**The pressure that gives RbPbI2Br (P4/mmm) a chosen lattice parameter a**

We seek the pressure for which the lattice parameter a of RbPbI2Br (P4/mmm) equals 6.229 Å within 0.010 Å. The calculations are done with PBE+D3 using CP2K. Only the settings 0, 1, 2 and 3 GPa were available for the runs.

We begin at 0 GPa. The result is 6.330 Å.
The result so far is too high. It is known that pressure usually shortens the lattice parameters. The next run therefore uses 2 GPa. It gives 6.154 Å.
Fitting a straight line to the last two runs points to about 1.1 GPa. We take 1 GPa as the nearest option. The result is 6.233 Å.
This value meets the target of 6.229 Å within the tolerance. The search is complete.